At what biaxial strain in the (001) plane does the mean nearest-neighbour distance of Cs2BrCl (P4/mmm) reach 3.5578 Å, within 0.0030 Å? We answer this with PBEsol+D3(BJ) calculations in GPAW 26.7.0. Runs are limited to -3, -1.5, 0 and +1.5 %, and no intermediate settings are available.

Starting at -3 %, we obtain 3.4888 Å.

So far the value is too low. It is known that stretching a crystal usually moves its atoms apart. The search therefore moves to 0 %, which gives 3.5331 Å.

A straight line through the last two runs reaches the target at about +1.7 %. The nearest available setting is +1.5 %, which gives 3.5583 Å.

The result is within the tolerance of the target value, so no further runs are needed.